**Search among crystals of two elements for a given minimum direct gap**

The question is which of 10 crystals of two elements has a minimum direct gap of 0.81 eV, within 0.10 eV. The minimum direct gap is calculated for one candidate at a time with rSCAN in GPAW. Geometries were taken from a previous relaxation with PBE.

Already known for each candidate is the mean atomic mass, as listed here:

\begin{tabular}{lr}
\hline
candidate & mean atomic mass (u) \\
\hline
ZnTe (wurtzite) & 96.49 \\
HfO2 (fluorite) & 70.16 \\
InN (rock salt) & 64.41 \\
GaN (wurtzite) & 41.87 \\
Si2Sn (C2/m) & 58.29 \\
SiC (wurtzite) & 20.05 \\
TiO2 (fluorite) & 26.62 \\
WO3 (P6/mmm) & 57.96 \\
SnC (zinc blende) & 65.36 \\
SrF2 (fluorite) & 41.87 \\
\hline
\end{tabular}

Among crystals of two elements, minimum direct gap mostly falls as mean atomic mass rises according to earlier results. This trend was used to pick the next candidate.

The search begins with SiC. Its minimum direct gap comes out as 4.45 eV.

Too high a value is obtained, so the search moves to a higher mean atomic mass. Si2Sn, at 58.29 u, gives 0.78 eV.

With the target of 0.81 eV matched within tolerance, the search ends at this crystal after two runs.